To find, among 11 crystals that contain indium, the one with an elastic constant C12 of 58.01 GPa, within 3.00 GPa, I calculated the candidates one by one using PET-OMAD-S in UPET 0.3.1.

The table below lists the volume per atom of each candidate, taken from earlier calculations.

```
candidate	structure	volume per atom (Å³)
MgInSn2	Heusler	24.8
ScInN2	P4/mmm	11.9
Al2Ga2InSb5	R3m	29.9
In2BBi2P	I-4m2	27.4
Ga2InAs2P	P3m1	23.6
Ga3InP4	I-42m	21.3
In4Sb3P	P-43m	32.1
ScAl2In3N6	P3m1	13.6
Cs2NaInI6	P4/mmm	43.7
Ga4In4Bi4Sb3As	R3m	32.4
InNi	CsCl type	14.9
```

For crystals that contain indium, earlier results show the volume per atom and elastic constant C12 mostly move in opposite directions: where the volume per atom is larger, the elastic constant C12 is mostly lower. That guided the choice.

The first candidate was ScAl2In3N6, with an elastic constant C12 of 112.05 GPa. This was too high, which called for a larger volume per atom. I chose Al2Ga2InSb5 at 29.9 Å³, and the result was 30.59 GPa. On a straight line through the previous two points the target falls at a volume per atom of about 24.4 Å³. Taking the nearest candidate left, MgInSn2 (24.8 Å³), gave 52.67 GPa. A linear estimate from the last two results gives a volume per atom of roughly 23.6 Å³, so I took Ga2InAs2P, the nearest of those left at 23.6 Å³, and got 40.47 GPa. Contrary to the rule of thumb, Ga2InAs2P took the value further from the target, which shows that the volume per atom does not decide everything. The search went on nonetheless. Being too low, the result pointed to a crystal with a smaller volume per atom. That was Ga3InP4, at 21.3 Å³, with a result of 58.16 GPa. This is therefore the crystal the search was meant to find, reached after five runs.